### Picking a crystal from crystals that contain cobalt by its formation energy

Calculations with LDA in VASP, one candidate at a time, are used to find which of 12 crystals that contain cobalt has a formation energy of 0.192 eV/atom, allowing 0.040 eV/atom. Earlier calculations already provide the mean nearest-neighbour distance of each candidate, listed in the table below.

| candidate | mean nearest-neighbour distance (Å) |
|---|---|
| CoPdSi4 (P4/mmm) | 2.3279 |
| Ta3Co3Si2Ge (P-6) | 2.4116 |
| AlCo2Ag (P4/mmm) | 2.5632 |
| Co5AgSn2 (Pm) | 2.5067 |
| MnFe3CoNi (P4mm) | 2.3969 |
| ZrCo2Si2 (I4/mmm) | 2.3349 |
| Ta3AlCo8 (P3m1) | 2.4180 |
| CoRu5 (P-6m2) | 2.5563 |
| CoPb2 (I4/mcm) | 2.7867 |
| Co2NiS4 (spinel) | 2.1426 |
| ZnInCo4 (P-6m2) | 2.3482 |
| Mg2Co3Ni3C2 (Pmmm) | 1.9994 |

The choice is guided by a trend seen in earlier results for crystals that contain cobalt: those with a larger mean nearest-neighbour distance mostly have a higher formation energy as well. The calculation begins with CoRu5 and returns 0.049 eV/atom. The value lies below the target. A larger mean nearest-neighbour distance is needed, and AlCo2Ag, with 2.5632 Å, gives 0.008 eV/atom. The result for AlCo2Ag does not follow the rule of thumb and ends up further from the target. Clearly the mean nearest-neighbour distance is not everything, and the search proceeds. Since the value is below the target, the search moves to a crystal with a larger mean nearest-neighbour distance, namely CoPb2 (2.7867 Å), which gives 0.216 eV/atom. This result is close enough to the target of 0.192 eV/atom, which makes this crystal the one sought.